**Crystals that contain calcium screened for a given effective electron mass**

Among 15 crystals that contain calcium, we looked for a crystal with an effective electron mass of 0.196 mₑ, within 0.030 mₑ. Each candidate was calculated separately with LDA in VASP 6.6.1. All structures used here had first been relaxed with r2SCAN. Before the search began, we collected the minimum direct gap of each candidate from earlier calculations, as shown in the table.

```json
[
  {"candidate": "CaPbO3 (R-3)", "minimum direct gap (eV)": 1.836},
  {"candidate": "BaCaZr2O6 (I-42m)", "minimum direct gap (eV)": 3.648},
  {"candidate": "CaMg2ZnCd2S6 (Cm)", "minimum direct gap (eV)": 1.904},
  {"candidate": "BaSrCa2Sb2O (I4mm)", "minimum direct gap (eV)": 0.567},
  {"candidate": "CaMg2ZnCd2Se6 (Cm)", "minimum direct gap (eV)": 1.299},
  {"candidate": "CaMg2ZnCd2O6 (Cm)", "minimum direct gap (eV)": 1.253},
  {"candidate": "Ba2CaWO6 (I4/m)", "minimum direct gap (eV)": 2.770},
  {"candidate": "Sr2Ca2BiSbO (I4mm)", "minimum direct gap (eV)": 0.820},
  {"candidate": "CaInAsO (P6_3mc)", "minimum direct gap (eV)": 0.696},
  {"candidate": "Ca2SiGeO6 (Fm-3m)", "minimum direct gap (eV)": 2.120},
  {"candidate": "CaAlAsO (P6_3mc)", "minimum direct gap (eV)": 2.249},
  {"candidate": "Ba2CaTi3O9 (P-3m1)", "minimum direct gap (eV)": 1.905},
  {"candidate": "Ca2TaAlO6 (Fm-3m)", "minimum direct gap (eV)": 3.492},
  {"candidate": "CaMgC4 (Cmmm)", "minimum direct gap (eV)": 2.596},
  {"candidate": "CaGaAsO (P6_3mc)", "minimum direct gap (eV)": 1.498}
]
```

Earlier results for crystals that contain calcium showed that those with a larger minimum direct gap mostly had a larger effective electron mass, and this guided the choice of candidates.

1. The search began with Ba2CaWO6. Its effective electron mass was calculated as 0.785 mₑ.
2. Because the last result was too high, BaSrCa2Sb2O, with a smaller minimum direct gap of 0.567 eV, was calculated next and gave 0.151 mₑ.
3. A linear estimate from the last two results placed the target near a minimum direct gap of 0.723 eV. The closest remaining candidate was CaInAsO (0.696 eV), which gave 0.112 mₑ.
4. With CaInAsO, the result moved away from the target although the rule of thumb suggested otherwise, so the minimum direct gap was not the only factor at work. The search continued. With the result too low, we chose Sr2Ca2BiSbO, whose minimum direct gap of 0.820 eV was larger. Its calculation gave 0.170 mₑ.

That result matched 0.196 mₑ within the tolerance, so the search stopped after four runs.